We are looking among 9 crystals that contain selenium for one with an effective electron mass of 0.104 mₑ, give or take 0.010 mₑ. Each candidate is calculated separately with PBEsol in VASP. We already have the minimum direct gap for all candidates from earlier calculations. Here they are.

```
candidate    structure  minimum direct gap (eV)
ZnBeCd2Se4        Pmm2                      1.1
Ga2BiSe4        P4/nnc                      1.9
Mg3CdSeS3         Amm2                      1.9
Ge2PbTe2Se          P1                      0.6
Zn2Cd4Se3S3       P3m1                      0.6
Ga2Cu2SeS3          C2                      0.7
Li3AuSe2          Cmme                      1.3
BeCd3Se2S2        Cmm2                      1.3
BeSe          wurtzite                      4.0
```

The choice follows a trend seen for crystals that contain selenium. Earlier results show that a larger minimum direct gap mostly comes with a larger effective electron mass.

Starting with Zn2Cd4Se3S3, we get 0.092 mₑ.

That is too low, so the next pick has a larger minimum direct gap: Ga2Cu2SeS3, at 0.7 eV. It gives 0.104 mₑ.

This is the crystal we were after, found after two runs.